## Search among crystals that contain arsenic for a given longitudinal speed of sound

Search among 12 crystals that contain arsenic for a longitudinal speed of sound of 4.094 km/s, tolerance 0.100 km/s. Each candidate run separately with SevenNet-0+D3(BJ) in SevenNet. Mean atomic mass for all candidates, known beforehand:

| candidate | structure | mean atomic mass (u) |
|---|---|---|
| Sb2As2Te5Se | R3m | 111 |
| AlGa2InSbAs3 | P3m1 | 78 |
| AlGaSbAs | P3m1 | 73 |
| InAsO4 | P3_121 | 42 |
| Al3As2P | I-4m2 | 44 |
| Al5As4P | R3m | 47 |
| AlGa4As4P | R3m | 64 |
| Al2AsP | P-4m2 | 40 |
| ZnAlGaSiAs4 | I-4 | 61 |
| AlGa3Sb2As2 | P3m1 | 79 |
| Bi3AsO7 | P-1 | 74 |
| ScNbAs2 | P-6m2 | 72 |

Among crystals that contain arsenic, earlier results link a higher mean atomic mass to a lower longitudinal speed of sound in most cases. The choice follows this.

Began with AlGa3Sb2As2, which gives 3.962 km/s. Too low a result points to a lower mean atomic mass, and AlGa2InSbAs3, at 78 u, is calculated next, yielding 3.931 km/s. AlGa2InSbAs3 breaks the trend. Cannot rely on mean atomic mass alone. Search goes on. Under target, so lower mean atomic mass next. Candidate Bi3AsO7, mean atomic mass 74 u. Result: 4.104 km/s. So this crystal meets the target of 4.094 km/s. Search finished after three runs.